Which of 14 films that contain magnesium has an ionisation energy of 3.6 eV, within 0.1 eV? The ionisation energy is calculated with PBE in VASP, one candidate at a time.

For each candidate, the mean nearest-neighbour distance from earlier calculations is given in the table below.

\begin{tabular}{lrrr}
\hline
candidate & crystal structure & film & mean nearest-neighbour distance (Å) \\
\hline
CaMgC4(010) & Cm & 3.7 Å & 1.6049 \\
Mg2ZnCdO4(110) & P4mm & 6.6 Å & 2.1015 \\
Mg2Sn(111) & antifluorite & 3.9 Å & 2.8874 \\
MgCd2Te3(11-20) & P3m1 & 9.3 Å & 2.7952 \\
KMgSb(100) & P4/nmm & 14.5 Å & 3.1078 \\
Mg2Sn2TeC2S(11-20) & – & 8 Å, S at the surface & 2.2701 \\
MgSnO3(0001) & R-3 & 19.0 Å & 2.0372 \\
BaMg2Sb2(10-11) & P-3m1 & 7.4 Å & 2.9083 \\
MgF2(101) & rutile & 5.2 Å & 1.9397 \\
MgO(0001) & P6\_3/mmc & 10.6 Å & 2.0308 \\
CaMg2Bi2(0001) & P-3m1 & 15.2 Å & 2.9827 \\
Mg2ZnCdS4(11-20) & P3m1 & 6.0 Å & 2.3829 \\
MgSnTeC(11-20) & – & 8 Å, Te at the surface & 2.2942 \\
MgZn4Te5(11-20) & R3m & 4.4 Å & 2.6126 \\
\hline
\end{tabular}

In earlier results for films that contain magnesium, the mean nearest-neighbour distance and the ionisation energy mostly change in opposite directions: a larger mean nearest-neighbour distance is accompanied by a lower ionisation energy. The choice of candidates follows this trend. For MgSnO3(0001), the first candidate, an ionisation energy of 6.1 eV is calculated. Too high a value calls for a larger mean nearest-neighbour distance, and BaMg2Sb2(10-11), with 2.9083 Å, is calculated next, yielding 4.5 eV. Since the result is too high, a larger mean nearest-neighbour distance is required. The candidate KMgSb(100) (3.1078 Å) gives 3.6 eV. This crystal is accordingly taken as the one that was looked for, and no further crystals are examined.